This study searches 10 tungsten-doped crystals that contain carbon for a substitution energy of 1.8 eV within 0.1 eV. Each candidate is evaluated in turn with PET-OMat-S as implemented in UPET. The table below gives the distance to the site's neighbours of each candidate, taken from previous calculations.

| candidate | crystal structure | defect | mean distance to neighbours (Å) |
|---|---|---|---|
| TiMoCN | P3m1 | W-doped, cell of 36 atoms | 2.1860 |
| Zr2Ta5C7 | C2/m | W-doped, cell of 28 atoms | 2.2551 |
| TaVC2 | I4_1/amd | W-doped, cell of 32 atoms | 2.1702 |
| Hf7TiC4N4 | Pmm2 | W-doped, cell of 32 atoms | 2.2614 |
| HfTi2CN2 | P3m1 | W-doped, cell of 24 atoms | 2.2073 |
| NbMoCN | R3m | W-doped, cell of 28 atoms | 2.1111 |
| Zr3HfCN3 | Pmmm | W-doped, cell of 32 atoms | 2.2993 |
| TiNbAlC | P-3m1 | W-doped, cell of 32 atoms | 2.1062 |
| HfMoSi2C4 | P3m1 | W-doped, cell of 32 atoms | 2.0361 |
| VGaC2 | R3m | W-doped, cell of 28 atoms | 1.9860 |

Among tungsten-doped crystals that contain carbon, previous calculations show that a larger distance to the site's neighbours generally accompanies a higher substitution energy. The selection is informed by this correlation.

For the first candidate, W-doped NbMoCN, the calculated substitution energy is 0.3 eV. Since the result lies below the target, the next candidate should have a larger distance to the site's neighbours. The choice is W-doped TiMoCN (2.1860 Å), giving 0.2 eV. W-doped TiMoCN does not follow the expected trend, as its result lies further from the target. Evidently the distance to the site's neighbours is not decisive on its own, and further candidates are calculated. With the value too low, a larger distance to the site's neighbours is sought, and W-doped Zr3HfCN3 (2.2993 Å) is selected. It returns 3.9 eV. From a linear estimate through the last two points, the target should lie at a distance to the site's neighbours of approximately 2.2350 Å. We therefore calculate W-doped Zr2Ta5C7 (2.2551 Å), the nearest remaining candidate, obtaining 1.8 eV. This crystal thus satisfies the target, and the search ends after four runs in total.